### Finding a crystal with a given transverse speed of sound among crystals of space group Cm

The task is to pick, from 8 crystals of space group Cm, one with a transverse speed of sound of 2.004 km/s, allowing 0.100 km/s either way. The transverse speed of sound of each candidate is calculated with PET-OMat-S in UPET 0.3.1, one at a time. For each candidate, the mean nearest-neighbour distance is known from previous calculations. These values are collected here.

```
candidate  mean nearest-neighbour distance (Å)
NaLiSi4N6                               1.8054
Au4AsP5                                 2.2992
NbW2Si5Sn                               2.6454
AlGaIn4N6                               2.0527
In4SbPN2                                2.3260
Ti3CrAlN5                               2.0298
ZnInAgTe3                               2.7183
Co3Rh2Ir                                2.5503
```

To choose among the candidates, we relied on a trend seen in earlier results for crystals of space group Cm: a larger mean nearest-neighbour distance mostly goes with a lower transverse speed of sound. We start with AlGaIn4N6. Its transverse speed of sound is 3.345 km/s. We need to bring the value down, so the next crystal should have a larger mean nearest-neighbour distance. We pick In4SbPN2 (2.3260 Å) and get 2.000 km/s. With this result the crystal meets the requirement, and the search stops.